This entry determines the biaxial strain in the (11-20) plane at which the volume per atom of MgO (wurtzite) reaches 11.802 Å³, within 0.040 Å³, using MACE-MPA-0 calculations in MACE. Runs exist for -3, -1.5, 0, +1.5 and +3 % only.

A first calculation at 0 % returns 12.109 Å³. So far the result is too high, and stretching a crystal usually gives it more volume. The search therefore moves to -1.5 %, which gives 11.928 Å³. On a straight line through the previous two results the target falls at about -2.5 %. Running at -3 %, the nearest setting, gives 11.775 Å³. With that, the result lies within the tolerance, and the search stops after three runs.